Search over the thickness of a film with (10-10) faces for CdSe (wurtzite), target electron affinity 4.757 eV, tolerance 0.020 eV. Method PBEsol, program GPAW 26.7.0. Available settings for the runs: 7.4, 11.2, 14.9 and 18.6 Å. No other values can be run.

The first calculation, at 7.4 Å, yields 4.378 eV. The starting setting was the end of the available range, and its value was too low. The search can move in one direction only. Next: 11.2 Å, giving 4.550 eV. Not yet far enough. Continuing in the same direction to 14.9 Å gives 4.676 eV. Still short of the target. Next run further on, at 18.6 Å: 4.765 eV. That meets the target 4.757 eV within tolerance. Search stopped after four runs.